The question here is at which pressure the density of BAs (zinc blende) comes within 0.03 g/cm³ of 5.24 g/cm³. I answered it with PBE calculations in VASP 6.6.1. Calculations are possible at 0, 4, 8, 12 and 16 GPa only, and at no other setting.

The first run, at 0 GPa, gives 5.10 g/cm³. So far the value is too low. Since pressure raises the density, I moved to 8 GPa, which gives 5.38 g/cm³.

Drawing a straight line through the last two points puts the target at about 4.0 GPa. At 4 GPa, the closest available setting, the result is 5.24 g/cm³. I accepted this value, since it lies within the tolerance, and made no further runs.